### Screening crystals that contain cadmium for a chosen formation energy

Our task is to find, among 12 crystals that contain cadmium, a crystal whose formation energy equals -1.675 eV/atom within 0.050 eV/atom. Calculations with PBE in Quantum ESPRESSO are carried out for one candidate at a time. The volume per atom of each candidate is known from earlier calculations and is listed in the following table.

```
candidate          volume per atom (Å³)
Mn2CdNi (P4/mmm)                  15.13
Cd5Te3Se2 (I-4m2)                 33.71
MgZn3CdS5 (R3m)                   21.92
Cd6TeSe2S3 (P3m1)                 28.95
La2CdSi (Amm2)                    28.79
MgCd2MoO6 (I4/m)                  11.89
GaInCdSe4 (I-4)                   28.18
ZnCdSiGeO6 (R3)                   10.68
CdPbS2 (R3m)                      30.75
Cd8Te6SeS (Pmm2)                  34.11
CrCd2O4 (I4/mmm)                  11.90
Cd4Hg2Te5S (P3m1)                 34.88
```

For crystals that contain cadmium, earlier results indicate that the formation energy is mostly higher where the volume per atom is larger. The choice of candidate is guided accordingly.

The first calculation, for ZnCdSiGeO6, yields a formation energy of -1.734 eV/atom. The value lies below the target, which points to a crystal with a larger volume per atom. For MgCd2MoO6, with 11.89 Å³, the result is -1.672 eV/atom. The value is within the tolerance of the target, and this crystal is the one sought.